For PtS (P4_2/m), the share of S replaced by Se is varied until the lattice parameter a comes to 6.6820 Å within 0.0200 Å. Runs use VASP with r2SCAN. Only the settings 0, 12.5, 50, 75 and 100 % are available for runs.

A first run at 100 % yields 6.7626 Å.

The first run was made at an end of the range, and its value exceeds the target. This leaves settings on one side only, and 50 %, run next, gives 6.6142 Å.

A straight line through the last two runs reaches the target at about 73 %. The nearest available setting, 75 %, gives 6.6834 Å.

That is close enough to 6.6820 Å, and no further runs are made.